The question is which share of Cr replaced by Mo brings the volume per atom of NbCr2 (cubic Laves) to 15.14 Å³, within 0.20 Å³. Each run uses HSE06 in the unnamed plane-wave code. Available settings for runs: 0, 25, 50, 75 and 100 %, and none in between.

Starting at 75 % gives 16.06 Å³. One run cannot tell which way lowers the value. A run at 50 % gives 15.25 Å³. The result lies within tolerance, and the search is complete after two runs.